Strain normal to the plane of MgSe (zinc blende) as a function of biaxial strain in the (001) plane

At what biaxial strain in the (001) plane does the strain normal to the plane of MgSe (zinc blende) equal 2.143 % to within 0.400 %? This is determined by r2SCAN calculations in VASP. The set of permitted settings is restricted to -3, -1.5, +1.5 and +3 %.

At +1.5 % the calculation yields -2.115 %.

Present result: too low. Relevant relation: a crystal that is stretched in a plane usually gets thinner across it. Next setting: -3 %. Result at -3 %: 3.878 %.

A straight line through the last two runs reaches the target at about -1.7 %. The nearest available setting is -1.5 %, which gives 1.990 %.

The deviation from 2.143 % is within the tolerance. The search is complete after three runs.